**Finding the pressure that gives HfWO5 (Pmma) a chosen lattice parameter c**

The question is which pressure brings the lattice parameter c of HfWO5 (Pmma) to 6.11 Å, within 0.01 Å. Calculations with PBEsol in VASP 6.6.1 answer it. The set of possible settings is limited to 0, 2.5, 5 and 10 GPa.

The search starts at 5 GPa. The result is 6.16 Å.

The value so far is too high. It is known that pressure usually shortens the lattice parameters. This points to 10 GPa. The run there gave 6.11 Å. This meets the target of 6.11 Å within the tolerance. The search stops after two runs.